The target is a minimum direct gap of 0.878 eV for TiSiC2 (P-4m2), with a tolerance of 0.007 eV. We vary the biaxial strain in the (110) plane and calculate each setting with r2SCAN in VASP. The crystal structures had been relaxed with PBEsol before these calculations. Only the settings -2.4, -1.6, -0.8 and 0 % can be computed, and the search is restricted to these values.

At 0 %, the first calculation gives 0.829 eV. Since the first run, at the very edge of the range, fell short of the target, the search could only move one way. The run at -0.8 % followed and returned 0.879 eV. With this result inside the tolerance, the search is complete. It took two runs in total.